The task is to find, among 13 films that contain copper, a crystal whose electron affinity is 3.814 eV within 0.040 eV. Calculations with PBE in GPAW 26.7.0 treat one candidate after another. The geometries come from an earlier relaxation with PBEsol.

Earlier calculations give the band gap of each candidate:

| candidate | crystal structure | film | band gap (eV) |
|---|---|---|---|
| InCuSe2(110) | I-42d | 6.1 Å | 0.7 |
| AlCuTe2(110) | I-42d | 4.2 Å | 1.8 |
| CuCl(110) | zinc blende | 9.4 Å | 1.1 |
| AlCuSe2(110) | I-42d | 5.9 Å | 0.7 |
| GaCu2BS4(100) | I-4 | 12.7 Å | 1.2 |
| GaCuSe2(110) | I-42d | 17.7 Å | 0.8 |
| CaAlCuSb2(11-20) | P3m1 | 4.4 Å | 1.3 |
| Li3Cu2I5(001) | – | 15 Å, Cu at the surface | 0.4 |
| ScCuS2(11-20) | P3m1 | 9.3 Å | 1.0 |
| In2CuPS2(100) | I-4m2 | 4.0 Å | 0.8 |
| GaCuSeS(010) | Cc | 3.8 Å | 2.1 |
| Cu2BrCl(010) | Pmc2_1 | 19.9 Å | 0.9 |
| LiCuBr2(100) | Pmn2_1 | 6.0 Å | 2.4 |

Previous work on films that contain copper shows that their band gaps and electron affinities mostly move in opposite directions, which guides the selection. We begin with GaCuSe2(110). Its electron affinity comes out as 4.246 eV. Since the value exceeds the target, CaAlCuSb2(11-20) follows, with a larger band gap of 1.3 eV. It yields 3.188 eV. A straight line through the last two results puts the target at a band gap of about 1.0 eV. Of the remaining candidates, ScCuS2(11-20) comes nearest, with 1.0 eV, and it gives 3.824 eV. This crystal is therefore the one sought, and the search ends after three runs.